Ge (diamond): determination of the share of Ge replaced by Si required for a specified Grüneisen parameter

This memo sets out a search for the share of Ge replaced by Si giving Ge (diamond) a Grüneisen parameter of 0.630 within 0.020, using PBEsol calculations in VASP 6.6.1. The settings that can be calculated are 12.5, 50, 87.5 and 100 %. Values in between cannot be run.

We began at 12.5 %, which gives 0.735. Because the first setting was at the edge of the range and its value was too high, the remaining settings all lie in one direction. 50 % follows and returns 0.626. The result is within tolerance of the target of 0.630, and the search closes here.